The task is to find, among 10 crystals of space group P3m1, one with an effective electron mass of 0.596 mₑ, within 0.020 mₑ. Candidates are calculated one by one with LDA in CP2K 2026.2.

Earlier calculations give the minimum direct gap for each candidate. The values are listed below.

```
candidate,minimum direct gap (eV)
YGa5N6,1.7
AlGa2Sb3,0.4
Al2InAs3,0.9
MgZn3Se4,1.3
Zn2TeSe,0.4
Al4As3P,1.8
In2BN3,0.5
ScAlIn2N4,1.1
Si3SnO8,3.6
CaZn2O3,1.2
```

For crystals of space group P3m1, minimum direct gap and effective electron mass mostly rise together in earlier results. A larger minimum direct gap thus points to a larger effective electron mass. This rule is limited to crystals of space group P3m1. MgZn3Se4 is calculated first and gives 0.102 mₑ. Too low. Next comes Si3SnO8, whose minimum direct gap is larger at 3.6 eV. Its result is 0.772 mₑ. The result is above the target, so we pick a crystal with a smaller minimum direct gap. This is Al4As3P, with 1.8 eV. It yields 0.339 mₑ. The range from 1.8 eV to 3.6 eV is where the wanted minimum direct gap should lie. That range follows from the results so far and the rule that guided the search. It contains no untried candidate. The closest result was 0.772 mₑ, for Si3SnO8. The search ends here without a match.